The question for SiC (wurtzite) is at which pressure its Young's modulus reaches 445.0 GPa, within 0.8 GPa. We answer it with PBEsol calculations in Quantum ESPRESSO. The setup allows runs at 0, 2, 4 and 6 GPa only, and nothing in between.

The first run, at 0 GPa, gives 434.2 GPa.

The first run already used the setting at the end of the range, and its value came out too low. Only settings on one side remain, so the next run used 2 GPa, which gave 440.0 GPa.

Taking a straight line through the last two runs, we expect the target near 3.7 GPa. The run at 4 GPa, the nearest setting available, gives 445.4 GPa.

This lies close enough to the target value of 445.0 GPa, so no further runs are needed.